## Finding the biaxial strain in its plane that gives ZrHfTe2Se2 (single layer) a chosen film height

For ZrHfTe2Se2 (single layer), we look for the biaxial strain in its plane that gives a film height of 3.23 Å within 0.01 Å. The film height is calculated with PBE, using GPAW. Runs can be done at 0, +1.2, +2.4 and +3.6 %, and at no other setting.

The first setting tried is 0 %, which gives 3.37 Å. The result of the first run, made at the edge of the range of settings, was above the target. This leaves settings on one side only. Of these, +1.2 % is run next, with the result 3.32 Å.

A linear estimate from the last two runs puts the target near +3.4 %. We use the closest available setting, +3.6 %. It gives 3.23 Å. The value is close enough to the target of 3.23 Å, so no further run is needed.